Among 13 crystals of four elements, we seek one with a formation energy of -0.8715 eV/atom within 0.1000 eV/atom. The formation energy is calculated for one candidate at a time with r2SCAN+rVV10 in the unnamed plane-wave code. For every candidate, the mean atomic mass is available beforehand and is summarized in the table.

| candidate | structure | mean atomic mass (u) |
|---|---|---|
| Pb3BPO3 | P6_3/mmc | 88.92 |
| AgCNO | Cm | 37.47 |
| Sr2NbBiO6 | Amm2 | 57.31 |
| PtSn2Se3S3 | Cm | 85.07 |
| Li2TaNbO6 | R-3 | 38.37 |
| SiSnPbC | R3m | 91.50 |
| Co2PdRuSi8 | Pmmm | 45.84 |
| Ti3WMo2Se12 | P-62m | 81.50 |
| TaSn2BiO6 | Amm2 | 72.33 |
| Re2Sn2Te7Se | P3m1 | 131.83 |
| NiCuAgSn | Pmmm | 87.20 |
| SiSnPb2O8 | Cmm2 | 57.43 |
| Ca2TiSnO6 | Fm-3m | 34.27 |

Among crystals of four elements, previous calculations indicate that a higher mean atomic mass generally accompanies a higher formation energy, and the selection is made accordingly.

The search starts with NiCuAgSn, which gives 0.0532 eV/atom.

With the result too high, Sr2NbBiO6 is selected for its lower mean atomic mass (57.31 u). Its calculated value is -2.5735 eV/atom.

From a straight line through the last two results, a mean atomic mass of about 76.68 u is expected to meet the target. The remaining candidate nearest to this is TaSn2BiO6, at 72.33 u, giving -1.8347 eV/atom.

This result is too low, so a crystal with a higher mean atomic mass is chosen next: PtSn2Se3S3, with a mean atomic mass of 85.07 u. It gives -0.5069 eV/atom.

A linear estimate places the target at a mean atomic mass of about 81.57 u. Among the candidates still available, Ti3WMo2Se12 (81.50 u) lies nearest and returns -0.9253 eV/atom.

This identifies the crystal sought, and no further candidates need to be examined.